Matching a required mean nearest-neighbour distance within crystals of space group P6_3/m

Which of 11 crystals of space group P6_3/m has a mean nearest-neighbour distance of 2.811 Å within 0.040 Å? Candidates are calculated one at a time with PET-MAD-S 1.6 in UPET 0.3.1. The mean atomic mass of each candidate is already known and is listed below.

```
candidate  mean atomic mass (u)
Ga3NO3                     38.7
LaI3                      129.9
Nb3S4                      58.1
Si3As3N                    46.1
Ge3Sb4                    100.7
Nb3Se4                     84.9
LaCl3                      61.3
Ti3S4                      38.8
Sn3Sb4                    120.5
Sn3As4                     93.7
Lu3Ru2                    145.4
```

Within crystals of space group P6_3/m, earlier results link a higher mean atomic mass to a larger mean nearest-neighbour distance in most cases. The selection relies on this.

Candidate 1: Nb3S4. Result: 2.487 Å. To raise the value, a crystal with a higher mean atomic mass is taken: Sn3As4, at 93.7 u. Its result is 2.634 Å. From a straight line through the two latest results, the target corresponds to a mean atomic mass of about 136.6 u. The next candidate is LaI3, at 129.9 u, with a result of 3.331 Å. A straight line through the last two results places the target at a mean atomic mass of about 102.9 u. Of the remaining candidates, Ge3Sb4 is nearest, at 100.7 u, and gives 2.698 Å. The last value is too low. Moving to a higher mean atomic mass, the next candidate is Sn3Sb4, with 120.5 u. It gives 2.863 Å. After five runs, the search ends with no crystal found. On the evidence and the guiding rule, the required mean atomic mass lies between 100.7 u and 120.5 u, and no remaining candidate has a mean atomic mass in that range. The nearest value obtained was that of Sn3Sb4, 2.863 Å.